The target is a mean nearest-neighbour distance of 2.6118 Å for Al4In2Sb4AsP (P3m1), with a tolerance of 0.0005 Å. We vary the shear strain between [1-100] and [11-20] and calculate each setting with PBE in VASP 6.6.1. We can run the calculation at 0, +1.12, +2.25 and +3.38 %, and at no other setting.

At +1.12 %, the first calculation gives 2.6151 Å. This is too high, and one run does not tell us which way to go, so a second run is made at +2.25 %. It gives 2.6118 Å. This is within the tolerance, so the search ends here.